We require a crystal, from 15 crystals of three elements, whose band gap is 1.1 eV (tolerance 0.2 eV). Each candidate is calculated in turn with the unnamed code at the r2SCAN level. The volume per atom of each candidate is known from earlier calculations and is listed below.

| candidate | volume per atom (Å³) |
|---|---|
| LuGaN2 (R-3m) | 11.36 |
| HfSi3O8 (Pmm2) | 9.72 |
| GeC2N4 (Pm) | 7.91 |
| Ga4AsN3 (I-42m) | 13.70 |
| KZnF3 (P4/mmm) | 13.29 |
| CsOH (Cmc2_1) | 18.55 |
| TiSi3O8 (Cm) | 9.26 |
| K3OF (Pm-3m) | 25.86 |
| Ge2SiN4 (Pm) | 11.65 |
| SrCo2As2 (I4/mmm) | 18.15 |
| CdGeAs2 (I-42d) | 25.30 |
| Hf6Al2O15 (P2) | 11.21 |
| SrPtAs (P6_3/mmc) | 23.71 |
| HfSiO4 (C2/m) | 11.14 |
| Al2SbP (P-4m2) | 24.68 |

Past results for crystals of three elements suggest that a larger volume per atom mostly means a smaller band gap, and this is used to guide the search.

Starting with TiSi3O8, the band gap comes out at 3.3 eV.

Being too high, this points towards a larger volume per atom. The candidate CsOH, with a volume per atom of 18.55 Å³, gives 4.5 eV.

CsOH went the wrong way, against the expected trend. Evidently the volume per atom does not decide the matter alone. Since the value is too high, the search moves to a larger volume per atom and takes K3OF (25.86 Å³), which yields 1.2 eV.

This is the crystal sought, and the search ends after three runs.